# Which of the crystals of space group Fm-3m has the wanted refractive index

Our target is a refractive index of 2.73, with a tolerance of 0.04, somewhere among 14 crystals of space group Fm-3m. We calculate the candidates one by one with PBEsol in the unnamed plane-wave code. The following table gives the band gap for each candidate, as obtained in earlier calculations.

\begin{tabular}{lr}
\hline
candidate & band gap (eV) \\
\hline
Cs2TeCl6 & 2.577 \\
K2NaAlF6 & 7.032 \\
Sr2LaNbO6 & 3.093 \\
Cs2LiLaF6 & 6.784 \\
LiRePb2O6 & 1.234 \\
K2SiF6 & 7.460 \\
Li2PtH6 & 2.538 \\
Cs2PtF6 & 2.797 \\
Ba2LuSbO6 & 3.598 \\
Na6CdI8 & 2.571 \\
Cs2ZrBr6 & 2.718 \\
Ba2TiSnO6 & 3.023 \\
SnF3 & 2.719 \\
K2TaNbO6 & 1.797 \\
\hline
\end{tabular}

In earlier results for crystals of space group Fm-3m, the refractive index has mostly been lower where the band gap is larger, so the band gap serves as a guide for picking candidates. We start with Cs2PtF6, which gives 1.53. The result is below the target. We move to a crystal with a smaller band gap, LiRePb2O6 at 1.234 eV, and obtain 2.72. Its result is within the tolerance, so the search stops here with this crystal as the answer.